**A scan over the biaxial strain in the (0001) plane to reach a wanted mean nearest-neighbour distance for AlBAs2 (R3m)**

The question here is at which biaxial strain in the (0001) plane the mean nearest-neighbour distance of AlBAs2 (R3m) reaches 2.203 Å, within 0.002 Å. We answer it with TPSS calculations in VASP. Runs can be done at -2, -1, 0, +1 and +2 %, but not at any setting in between or beyond.

Our starting point is 0 %, which gives 2.196 Å.

So far the value is too low. Since stretching a crystal usually moves its atoms apart, the next setting to try is +1 %, which gives 2.204 Å.

That falls close enough to 2.203 Å, and the search is done.

Interpolation between the runs places exactly 2.203 Å at about +0.87 %.